The aim is to find the pressure at which the mean nearest-neighbour distance of SiSn (P6_3mc) reaches 2.599 Å, within 0.004 Å. This is determined by calculations with CHGNet 0.3.0 in the chgnet package. Calculations are available only at the following settings: 0, 2, 4, 6 and 8 GPa.

The search starts at 0 GPa, with a result of 2.622 Å.

It is known that pressure usually brings the atoms closer together. As the value was too high, the search moved to 2 GPa, and the result was 2.598 Å. The result agrees with the target of 2.599 Å within the tolerance, so no further runs were made.